Among 13 crystals that contain tin, one with a band gap of 0.8 eV (tolerance 0.1 eV) is sought. Each candidate is calculated separately, PBE in GPAW with local orbitals. Before the calculations, each structure was relaxed using PBEsol. The mean atomic mass is already known for every candidate:

| candidate | mean atomic mass (u) |
|---|---|
| GaCu6Sn (Pmm2) | 71.21 |
| WSnO5 (Pmn2_1) | 54.65 |
| SiSnC2 (P3m1) | 42.70 |
| Zr4Ge3Sn (P3m1) | 87.69 |
| LiInSn2O6 (Pmm2) | 45.52 |
| SnSe2O6 (P2_1/c) | 41.41 |
| Si3GeSn2N8 (Pm) | 36.17 |
| CdSnSb2 (R3m) | 118.66 |
| Pt2Sn3 (P6_3/mmc) | 149.26 |
| Si2SnO6 (C2/c) | 30.10 |
| IrSn4 (Ccce) | 133.41 |
| MgCu2SnS4 (I-4) | 49.79 |
| MgZnSn2O6 (R3) | 42.31 |

The choice of candidates follows a trend seen earlier for crystals that contain tin. Those with a higher mean atomic mass mostly have a smaller band gap.

First candidate: MgZnSn2O6, band gap 1.9 eV. The result is too high. Moving to a higher mean atomic mass, Zr4Ge3Sn at 87.69 u gives 0.0 eV. A straight line through the last two results puts the target at a mean atomic mass of about 68.58 u. Nearest remaining: GaCu6Sn (71.21 u), which gives 0.0 eV. The result is too low. Moving to a lower mean atomic mass, SiSnC2 at 42.70 u gives 1.0 eV. Drawing a straight line through the last two results gives about 48.40 u for the mean atomic mass. Of those left, MgCu2SnS4 (49.79 u) is nearest: 0.3 eV. To bring the value up, LiInSn2O6 is chosen for its lower mean atomic mass (45.52 u). Result: 0.9 eV. This crystal meets the target within the tolerance. The search stops here.